**Matching a wanted elastic constant C33 within crystals that contain platinum**

The target is an elastic constant C33 of 36.80 GPa, within 2.00 GPa. The candidates are 15 crystals that contain platinum. Each is calculated in turn with PBE+D3(BJ) in the unnamed plane-wave code. Earlier calculations give the mean nearest-neighbour distance of each candidate. The table lists these values.

| candidate | mean nearest-neighbour distance (Å) |
|---|---|
| PtW3Se6S2 (P3m1) | 2.5017 |
| PtMoTe2Se2 (P3m1) | 2.6058 |
| PtTeSe (P3m1) | 2.6105 |
| ZrPtSe2S2 (P-3m1) | 2.5325 |
| TiPtS4 (P-3m1) | 2.4059 |
| Pt2SnS6 (P-3m1) | 2.4547 |
| PtSnSe2S2 (P3m1) | 2.5417 |
| PtSeS (P3m1) | 2.4516 |
| PtSn2 (P-3m1) | 2.7146 |
| ZrPt3Se8 (P-3m1) | 2.5464 |
| PtPbS4 (P-3m1) | 2.5447 |
| PtSnTe4 (P3m1) | 2.8376 |
| PtS2 (CdI2 type) | 2.3948 |
| PtSnS4 (P3m1) | 2.4839 |
| PtPb2 (P-3m1) | 2.7963 |

Among crystals that contain platinum, a larger mean nearest-neighbour distance mostly goes with a higher elastic constant C33. Earlier results show this. We use it to pick the next candidate.

1. First candidate: PtPb2, with an elastic constant C33 of 82.32 GPa.
2. Too high. The next candidate needs a smaller mean nearest-neighbour distance. We take ZrPt3Se8, at 2.5464 Å. The result is 38.11 GPa.

This crystal fits. The search is complete after two runs.